At what biaxial strain in the (0001) plane does the minimum direct gap of MgZn2CdO4 (P3m1) reach 2.088 eV, within 0.007 eV? Calculations with PBE0@PBE in GPAW 26.7.0 answer this. The geometries come from an earlier relaxation with r2SCAN. The choice of setting is limited to 0, +0.75, +1.5 and +2.25 %.

The first run, at +2.25 %, gives 2.177 eV. The value from the first run is too high. That run used an extreme setting, so every remaining setting lies on one side. We try +1.5 % next and get 2.138 eV.

Assuming a straight line through the last two runs, the target falls at about +0.54 %. The nearest setting, +0.75 %, gives 2.089 eV. Close enough to the target of 2.088 eV. The search ends after three runs.